In this section, 12 crystals that contain hafnium were searched for one with a maximum zone-centre phonon frequency without LO shift of 679.8 cm⁻¹ to within 20.0 cm⁻¹. The runs were made one after another with PBEsol in VASP.

The values of the mean atomic mass, known in advance for each candidate, are collected below.

| candidate | structure | mean atomic mass (u) |
|---|---|---|
| SrHfSb2S2 | P4mm | 95.6 |
| Ba2HfO4 | I4/mmm | 73.9 |
| HfSnS4 | P2_1 | 70.9 |
| HfSnO3 | R3m | 69.0 |
| Hf3NbC4 | Pm-3m | 84.6 |
| MgSc2HfO6 | R3 | 38.9 |
| HfAlPd2 | Heusler | 104.6 |
| HfTaB2 | P4/mmm | 95.3 |
| HfTiSn2O8 | C2/m | 49.3 |
| HfSe2 | P2_1/c | 112.1 |
| Hf3PbB | Pm-3m | 150.7 |
| Hf2SN2 | P6_3/mmc | 83.4 |

For crystals that contain hafnium, earlier work had found that the maximum zone-centre phonon frequency without LO shift tended to be lower when the mean atomic mass was higher. This served as a guide in choosing candidates.

1. For SrHfSb2S2, the first candidate, the maximum zone-centre phonon frequency without LO shift was 283.6 cm⁻¹.
2. The result fell short of the target, and a candidate with a lower mean atomic mass was chosen, MgSc2HfO6 at 38.9 u. This gave 669.2 cm⁻¹.

The crystal examined last was accordingly the one being looked for.